Which of 10 crystals of two elements has a maximum lasting d-shell moment of 3.279 μB, within 0.100 μB, is determined with PBEsol+DMFT in w2dynamics, the maximum lasting d-shell moment being calculated for one candidate at a time. Structures relaxed previously with PBEsol were used for these calculations. The DMFT results are for the paramagnetic state at 600 K.

The table below lists the maximum instantaneous d-shell moment of the candidates as known from earlier calculations.

| candidate | structure | max. instantaneous moment of a d shell (μB) |
|---|---|---|
| TiCo3 | Cu3Au type | 1.617 |
| Mn3Ge | Pm-3n | 2.222 |
| YNi2 | cubic Laves | 1.021 |
| VAg4 | C2/m | 3.498 |
| Ni2Pd | CdI2 type | 1.050 |
| Mn3C4 | Immm | 3.069 |
| Mn3N | P-6m2 | 2.116 |
| CrPt5 | Cmmm | 3.480 |
| VAl3 | I4/mmm | 1.844 |
| Co8Pt | I4/mmm | 1.619 |

Among crystals of two elements, a larger maximum lasting d-shell moment is mostly seen where the maximum instantaneous d-shell moment is larger, according to earlier results. This guides the selection. A maximum lasting d-shell moment of 3.151 μB is obtained for the first candidate, CrPt5. The value lies below the target. The next candidate, VAg4, has a larger maximum instantaneous d-shell moment (3.498 μB) and yields 3.309 μB. This crystal is therefore the one sought, and the search is ended.